**Finding the pressure that gives HfNi2Si2 (I4/mmm) a chosen mean nearest-neighbour distance**

For HfNi2Si2 (I4/mmm), we look for the pressure at which the mean nearest-neighbour distance equals 2.3572 Å within 0.0020 Å. Each run uses PBE in VASP. Our calculations admit no settings other than 0, 3, 6 and 9 GPa.

We start the search at 0 GPa, which gives 2.3910 Å. So far the value is too high. Given that pressure usually brings the atoms closer together, the search turns to 6 GPa, where the calculation yields 2.3670 Å.

A straight line through the two latest runs meets the target near 8.4 GPa. The closest setting on offer is 9 GPa. It returns 2.3563 Å. This lies within the tolerance, and the search ends after three runs.